The question considered here is which pressure gives Al2Cu (I4/mcm) a lattice parameter c of 4.7850 Å, to within 0.0040 Å. It is answered with PET-OMAD-S calculations carried out in UPET. The set of settings at which calculations were possible is limited to 0, 1.5, 3 and 6 GPa.

The search begins at 0 GPa, where the value obtained is 4.8262 Å. Given that the present result is too high, and given that pressure usually shortens the lattice parameters, the appropriate next setting is 1.5 GPa. It gives 4.8044 Å. A straight line through the preceding two runs meets the target at approximately 2.8 GPa. Since 3 GPa is the nearest setting available, the calculation is made there, giving 4.7831 Å. This lies within the tolerance around the target of 4.7850 Å, and the search ends after three runs.